Among 13 crystals of space group R3, we look for a band gap of 4.9 eV, within 0.1 eV. Calculations with G0W0@PBE in VASP handle one candidate at a time. A separate method, PBE, was used to relax the structures first. For every candidate, the mean atomic mass is already known:

\begin{tabular}{lr}
\hline
candidate & mean atomic mass (u) \\
\hline
ScGa2BiO6 & 48.94 \\
Li2TaNbSe6 & 76.16 \\
MgZnGe2O6 & 33.09 \\
ScAlBi2O6 & 58.59 \\
Al3InO6 & 29.18 \\
YGa2BiO6 & 53.33 \\
LaYAlGaO6 & 42.05 \\
GaIn3O6 & 51.02 \\
ScGaIn2O6 & 44.03 \\
AlGa3O6 & 33.21 \\
ScAlGaInS6 & 44.88 \\
LaGa2BiO6 & 58.33 \\
ScGa3O6 & 35.01 \\
\hline
\end{tabular}

Earlier results for crystals of space group R3 show a pattern. Those with a higher mean atomic mass mostly have a smaller band gap. That helps steer the search.

First up is ScGaIn2O6, with a result of 3.4 eV. This is below the target. A candidate with a lower mean atomic mass should help, and Al3InO6 has one, at 29.18 u. Its result is 5.6 eV. A straight line through the last two results puts the target at a mean atomic mass of about 33.90 u. Of the candidates left, AlGa3O6 comes nearest, at 33.21 u. It gives 4.9 eV. The result falls within the tolerance. This is the crystal the search set out to find.